# Young's modulus among crystals of four elements

Which of 14 crystals of four elements has a Young's modulus of 61.4 GPa, within 8.0 GPa? Candidates are calculated one after another with SevenNet-0 in SevenNet 0.13.0. Each candidate's formation energy, taken from earlier calculations, is shown in the following table.

\begin{tabular}{lrr}
\hline
candidate & structure & formation energy (eV/atom) \\
\hline
AlGaCdS4 & I-4 & -0.8394 \\
Li2TaBiO6 & R3 & -1.9701 \\
SiGeSn2O8 & I-4 & -1.8119 \\
Mg3Zn3Cd2O8 & Cm & -1.7792 \\
Ba3Ti2TaO9 & P-3m1 & -3.1000 \\
SiSn2CO8 & Cmmm & -1.3227 \\
MnFeNi5Pt & Immm & -0.0722 \\
Ti4Ni3PtGe4 & P-43m & -0.7209 \\
CoNiRu2Si8 & R-3m & -0.4060 \\
GaIn3Sb2As2 & P3m1 & -0.1561 \\
BaCaHf2O6 & Fm-3m & -3.3464 \\
ZrHfCN & P4/mmm & -1.3928 \\
HfTiMo2Si8 & P2 & -0.5376 \\
SrMnAgAs2 & I-4m2 & -0.4876 \\
\hline
\end{tabular}

Among crystals of four elements, a higher formation energy has mostly gone with a lower Young's modulus in earlier results, and the search uses this to choose.

A first calculation, for CoNiRu2Si8, yields 14.3 GPa. Since the result falls short of the target, AlGaCdS4 follows, its formation energy being lower at −0.8394 eV/atom. The result is 48.9 GPa. With the result too low, SiSn2CO8 is chosen for its lower formation energy of −1.3227 eV/atom. It returns 94.8 GPa. Search outcome: based on the results so far and the rule that guided the search, the wanted crystal should have a formation energy between −1.3227 eV/atom and −0.8394 eV/atom. None of the untried candidates falls in that range. The closest result was that of AlGaCdS4, at 48.9 GPa.